In this part we want to find the strain along [001] under uniaxial stress at which the mean nearest-neighbour distance of Sb2S3 (Pnma) reaches 2.499 Å, within 0.001 Å. To answer this we ran calculations with r2SCAN+D3(BJ) in the unnamed plane-wave code. The runs were limited to -1, 0, +1 and +2 %, so no other settings were available to us.

At 0 %, the result is 2.502 Å. The result is too high. With only one point the direction is unclear, so we checked +1 % as well: 2.499 Å. That lies within the tolerance of the target, so no more runs are needed.